**Dependence of the volume per atom of Zr2Ge2SnC (I-4m2) on biaxial strain in the (001) plane**

At which biaxial strain in the (001) plane does Zr2Ge2SnC (I-4m2) attain a volume per atom of 22.913 Å³, to within 0.020 Å³? This was determined from PBEsol calculations performed with VASP 6.6.1. Calculations are available only at the following settings: -4.5, -3, -1.5 and 0 %.

At -1.5 %, the calculation gives 23.078 Å³. Because stretching a crystal usually gives it more volume, a value that is too high indicates on which side the target lies. The next run was therefore made at -4.5 % and yielded 22.756 Å³.

Drawing a straight line through the two most recent runs gives an estimate of about -3.0 %. The nearest setting available is -3 %, which yields 22.918 Å³. The result is within the tolerance, so no further runs were required.